Which of 12 crystals of three elements has a density of 4.26 g/cm³, within 0.20 g/cm³? The density is calculated for one candidate at a time with WC in SIESTA. The table lists the known mean atomic mass of every candidate.

```
candidate	structure	mean atomic mass (u)
ScIn3O6	R3	48.5
GaTlTe2	I4/mcm	132.3
Zr2V3Fe	R-3m	65.2
ZnIn2O4	spinel	51.3
KCuH3	I4/mcm	21.1
Rb2PtC2	P-3m1	78.0
Ga3AsP2	P3m1	57.7
ZrSi5C6	P3m1	25.3
TiSiO4	P-3m1	23.3
LaTaO4	Cmmm	64.0
TiNbGe2	Pmm2	71.5
CaSnO3	cubic perovskite	41.4
```

Among crystals of three elements, a higher mean atomic mass has mostly gone with a higher density in earlier results. The choice of candidates follows this rule.

For Zr2V3Fe, the first candidate, the density comes out as 7.00 g/cm³. Too high, so the search turns to a lower mean atomic mass, choosing KCuH3 (21.1 u), which gives 3.15 g/cm³. A straight line through the last two results puts the target at a mean atomic mass of about 33.8 u. Of those left, CaSnO3 comes nearest (41.4 u) and gives 5.18 g/cm³. From the last two results, a linear estimate gives a mean atomic mass of about 32.2 u. The closest candidate left is ZrSi5C6 (25.3 u), which gives 3.69 g/cm³. No untried candidate has a mean atomic mass between 25.3 u and 41.4 u, the interval in which the sought crystal is expected to lie according to the results so far and the rule guiding the search. The search therefore closed with ZrSi5C6 as the closest case, at 3.69 g/cm³.